The task is to find, among 12 crystals that contain cadmium, a crystal with a minimum direct gap of 1.029 eV, to within 0.050 eV, calculating one candidate at a time with WC in ABINIT. Before any of this, the structures had been relaxed with a different method, PBEsol. To guide the choice, this is the mean atomic mass of every candidate, already known:

```
candidate      structure  mean atomic mass (u)
ZnCdTe2            P-4m2                 108.2
CdAl2O4           spinel                  32.9
CdTe         zinc blende                 120.0
MgCdS2              R-3m                  50.2
MgCd3Te2Se2           Pm                  96.8
MgCd2S3             P3m1                  57.6
CdZnS2             P-4m2                  60.5
ZnCdSe2            P-4m2                  83.9
AlCdSbS4             I-4                  55.6
MgCd2Te3            P3m1                 105.3
ZnCd3Te2Se2           Pm                 102.0
Mg2Cd2Te3Se         Fmm2                  91.9
```

What guides the choice is a trend in earlier results for crystals that contain cadmium: where the mean atomic mass is higher, the minimum direct gap is mostly smaller. We start with CdAl2O4, and its minimum direct gap comes out as 2.706 eV. We're above the target, so we pick MgCd2Te3, whose mean atomic mass of 105.3 u is higher. That gives 1.022 eV. That matches the target of 1.029 eV, so this is the crystal the search was after.